The task: find the biaxial strain in the (0001) plane at which the mean nearest-neighbour distance of SiSn7 (P3m1) comes to 2.771 Å, within 0.001 Å. The runs use SevenNet-0 in SevenNet. For this search, the available settings are -1.5, -0.75, 0, +0.75 and +1.5 %. Values in between cannot be calculated.

We start at 0 %. The result is 2.773 Å. We know that stretching a crystal usually moves its atoms apart. The current value is too high. This points to −1.5 % as the next setting. The result is 2.762 Å.

One side of the target is at −1.5 %, the other at 0 %. The run at −0.75 %, between them, gives 2.767 Å. No setting meets the tolerance. The target of 2.771 Å lies between the results for −0.75 % and 0 %, which are neighbours. Neither is close enough. The closest is 0 %, with 2.773 Å. A straight line between the two results reaches the target at about −0.25 %.